# Pressure required for a target density in CaSO4 (F-43m)

A target density of 1.57 g/cm³, with a tolerance of 0.01 g/cm³, is set for CaSO4 (F-43m). The required pressure is located by calculations with PBEsol in Quantum ESPRESSO. The available settings are limited to 0, 1, 2 and 3 GPa.

A value of 1.49 g/cm³ results from the initial run at 0 GPa. The value obtained so far is too low. Since pressure raises the density, 2 GPa was run next, and 1.55 g/cm³ was obtained. From a straight line through the two most recent results, the target is expected near 2.7 GPa. At 3 GPa, the closest available setting, 1.57 g/cm³ is obtained. This is within the tolerance, and the search ends after three runs.